We sought the pressure at which TiSiC2 (R3m) had a mean nearest-neighbour distance of 1.9104 Å, within 0.0020 Å, and answered the question with PBEsol in GPAW 26.7.0. Only the settings 0, 3, 6 and 12 GPa were open to calculation.

A first run was made at 0 GPa. It gave 1.9301 Å.

The current result was too high. As pressure usually brings the atoms closer together, the setting was moved to 3 GPa, where the value came out at 1.9205 Å.

By a linear estimate through the last two points, the target lay at about 6.2 GPa. At 6 GPa, the nearest setting that could be used, the result was 1.9114 Å.

This result met the target of 1.9104 Å within the tolerance, which ended the search after three runs.

All calculations mentioned in this section appear below, listed in the sequence in which they were run.

| pressure (GPa) | mean nearest-neighbour distance (Å) |
|---|---|
| 0 | 1.9301 |
| 3 | 1.9205 |
| 6 | 1.9114 |